At which strain along a shortest lattice vector under uniaxial stress does Hf2Se3S (single layer) reach a minimum direct gap of 0.44 eV, within 0.01 eV? We settle this with PBEsol calculations done in GPAW. The available settings are -1.6, -0.8, 0, +0.8 and +1.6 %, and any answer must come from this list.

At 0 %, the starting point, the result is 0.53 eV. The value is above the target. With only one point we cannot yet see the direction, so the next run was at +0.8 %, giving 0.59 eV.

The direction was wrong. On the other side, at −0.8 %, the result is 0.44 eV. This result is inside the tolerance, so the search is complete.

The table below lists all runs described above, in the order in which they were made.

| strain (%) | minimum direct gap (eV) |
|---|---|
| 0 | 0.53 |
| 0.8 | 0.59 |
| −0.8 | 0.44 |